**Searching over pressure for a target mean nearest-neighbour distance in NaAuC2N2 (R-3)**

For NaAuC2N2 (R-3), we look for the pressure that gives a mean nearest-neighbour distance of 1.5107 Å (within 0.0020 Å). Calculations with PBEsol in VASP will tell us. Our choice is limited to 0, 2.5, 5, 7.5 and 10 GPa. Any other setting is outside what we can compute.

First try: 0 GPa. This gives 1.5250 Å. We are too high at the moment. Recall that pressure usually brings the atoms closer together. This points us to 2.5 GPa, which gives 1.5111 Å. The result lies within the tolerance. The search is over after two runs.